# Finding a crystal with a given minimum direct gap among crystals of space group P6_3/mmc

Which of 11 crystals of space group P6_3/mmc has a minimum direct gap of 0.82 eV, within 0.10 eV? To answer this, the minimum direct gap of one candidate after another is calculated with vdW-DF-C09 in SIESTA 5.4.2.

The volume per atom of each candidate is already known from earlier calculations and is listed in the table below.

| candidate | volume per atom (Å³) |
|---|---|
| LiInO2 | 13.9 |
| Si | 20.6 |
| MoSe2 | 20.2 |
| WTe2 | 25.1 |
| WS2 | 17.4 |
| WSe2 | 20.3 |
| C | 5.8 |
| Li3Bi | 21.3 |
| InS | 26.2 |
| YAlO3 | 11.8 |
| GaS | 21.6 |

In earlier results for crystals of space group P6_3/mmc, candidates with a larger volume per atom have mostly had a smaller minimum direct gap. This is used here to narrow the choice.

The first candidate is C, and its minimum direct gap comes out as 5.31 eV. As the result exceeds the target, we turn to a crystal with a larger volume per atom, namely WTe2 (25.1 Å³), which yields 1.02 eV. A straight line through the last two results puts the target at a volume per atom of about 26.0 Å³. Of the crystals left, InS comes nearest (26.2 Å³), and it gives 0.72 eV. The result falls within the tolerance, so this crystal is the one sought, found after three runs.